# Search among crystals that contain nitrogen for a target density

Target: a density of 13.48 g/cm³ (within 0.40 g/cm³) among 12 crystals that contain nitrogen. Candidates are calculated one at a time with rSCAN using VASP.

Each candidate with its known mean atomic mass:

| candidate | structure | mean atomic mass (u) |
|---|---|---|
| CrN | NiAs type | 33 |
| W2MoN3 | P-6m2 | 84 |
| NbMoCN | P3m1 | 54 |
| TiTa2N3 | I4/mmm | 75 |
| AlGaInN3 | P3m1 | 42 |
| TaW2N3 | P-6m2 | 98 |
| ScGaInN3 | P3m1 | 45 |
| YSc2InN4 | Pmm2 | 44 |
| YAlN2 | P4/mmm | 36 |
| HfNF | half-Heusler | 70 |
| BN | zinc blende | 12 |
| Ta3NbN4O4 | Cm | 63 |

Earlier results for crystals that contain nitrogen show that those with a higher mean atomic mass mostly have a higher density. This trend guides the choice of candidates, and it applies only to crystals that contain nitrogen.

YAlN2 comes first and gives 4.97 g/cm³.

Too low: the search moves to a higher mean atomic mass, choosing W2MoN3 (84 u). The result is 13.72 g/cm³.

This crystal is the one that was looked for. No further candidates are checked.